The question is at which biaxial strain in the (10-10) plane the band gap of Mg3As2 (P-3m1) reaches 1.290 eV, within 0.006 eV. It is answered by G0W0@PBE calculations in VASP 6.6.1. The crystal structures had been relaxed with PBEsol before these calculations. Runs can be performed at the following settings only: -2, -1, 0 and +2 %.

A starting run at 0 % yields 1.300 eV. Too high a value is found, but one run does not show the direction. A second run at −1 % gives 1.272 eV. No available setting gives a result within the tolerance. The target of 1.290 eV lies between the results for the neighbouring settings −1 % and 0 %, but neither result is close enough. The closest is 0 %, with 1.300 eV. A straight line between the two results reaches 1.290 eV at about −0.4 %.